**Finding the pressure that gives GeBiSbS4 (I-4m2) a chosen change in volume per atom**

At which pressure does the change in volume per atom of GeBiSbS4 (I-4m2) reach -4.84 %, within 0.50 %? We answer this with calculations using MACE-MPA-0 in MACE. For this question, the set of allowed settings is fixed: 2, 4, 6 and 8 GPa.

Starting at 6 GPa, the calculation gives -8.21 %. The result is too low, and one point does not give a direction. A second run at 4 GPa gives -5.96 %. Continuing in the same direction, we run at 2 GPa. The result is -3.30 %. Here the search stops without success. The closest result is -5.96 %, from 4 GPa. It is one of two neighbouring settings, 2 GPa and 4 GPa, whose results lie on either side of the target of -4.84 %. Neither is within the tolerance. A straight line between these two results meets the target at about 3.2 GPa.